This page records a search for the biaxial strain in the (001) plane at which the band gap of SiO2 (I-42d) comes to 7.515 eV, with a tolerance of 0.004 eV. All runs use HSE06@PBE in GPAW. Structures were not relaxed in these runs but taken from a prior relaxation with PBE. We can run calculations at -0.5, 0, +0.5 and +1 % and at no other settings.

A first calculation at 0 % yields 7.539 eV. Too high, then, and with one run there is no telling which direction helps. A run at +1 % follows and yields 7.483 eV. Drawing a straight line through the last two results puts the target at roughly +0.43 %. We therefore run at +0.5 %, the closest setting available, and get 7.513 eV. That is within the tolerance, and the search is complete.